Target: a minimum direct gap of 4.572 eV, within 0.060 eV, for one of 8 crystals that contain molybdenum. Calculations are done one at a time with PBE0@PBE in GPAW. Relaxation of the structures was done separately, with PBE, before the runs listed here. For each candidate the table gives the mean atomic mass, which is known beforehand.

```
candidate          mean atomic mass (u)
SrHfMoO6 (F-43m)                     51
HfMoPbO6 (F-43m)                     64
Li2HfMoO6 (C2)                       38
Na2MoO4 (spinel)                     29
HfMoO5 (Pm)                          51
BaHfMoO6 (F-43m)                     56
CaHfMoO6 (F-43m)                     46
KLaMgMoO6 (F-43m)                    39
```

Earlier results for crystals that contain molybdenum show that those with a higher mean atomic mass mostly have a smaller minimum direct gap. This guides the choice.

Beginning with CaHfMoO6 gives 3.783 eV. To bring the value up, KLaMgMoO6 is chosen (mean atomic mass 39 u, lower). Result: 4.553 eV. Close enough to 4.572 eV, so this crystal is the answer. Stopped after two runs.